At what strain along [1-100] under uniaxial stress does the density of MgGeBiP (R3m) come to 5.38 g/cm³, within 0.01 g/cm³? This is settled by calculations with Quantum ESPRESSO 7.5 using PBE. Calculations are available only at -1.6, -0.8, 0, +0.8 and +1.6 %, so the answer has to be drawn from these settings.

Starting at 0 %, one obtains 5.31 g/cm³. The result so far was too low, and since stretching a crystal usually lowers its density, the next run used -1.6 %, which gave 5.38 g/cm³. As this result falls within the tolerance around the target of 5.38 g/cm³, the search stopped at this point.